## Finding the biaxial strain in the (110) plane that gives AlP (zinc blende) a wanted in-plane stress

Here we search for the biaxial strain in the (110) plane that gives AlP (zinc blende) an in-plane stress of 1.718 GPa, within 0.300 GPa, using r2SCAN+D3(BJ) in GPAW. The choice is limited to -1.6, -0.8, +0.8 and +1.6 %, the only settings at which runs can be made.

The first run, at +1.6 %, gives 3.003 GPa.

So far the result is too high. We know that more stretching needs more tensile stress, so we move to +0.8 % and get 1.525 GPa.

That is close enough to 1.718 GPa, so we stop.

An interpolation between the runs puts exactly 1.718 GPa at about +0.904 %.